Goal for YBiTeO2 (I4mm): find the strain along [100] under uniaxial stress at which its minimum direct gap reaches 1.41 eV, within 0.01 eV. We calculate this with LDA in Quantum ESPRESSO 7.5. The crystal structures were relaxed beforehand with PBE+D3(BJ). The available settings are limited to 0, +0.8, +1.6 and +2.4 %, and the answer must be sought among these.

The first run, at +1.6 %, gives 1.21 eV. Below target. A second run at 0 % should show the direction. It gives 1.41 eV. That is within the tolerance, so the search stops here after two runs.